Finding the share of Al replaced by Sc that gives AlN (P4_2/mnm) the wanted lattice parameter c

I looked for the share of Al replaced by Sc that brings the lattice parameter c of AlN (P4_2/mnm) to 3.288 Å, within 0.020 Å, using PET-OMat-S+D3(BJ) in UPET. Runs are limited to 0, 25, 50 and 75 %, and no other settings are available.

I started at 25 % and got 3.202 Å. The value is below the target, but a single run doesn't show the direction. A second run at 50 % gives 3.292 Å. This one is inside the tolerance, which ends the search.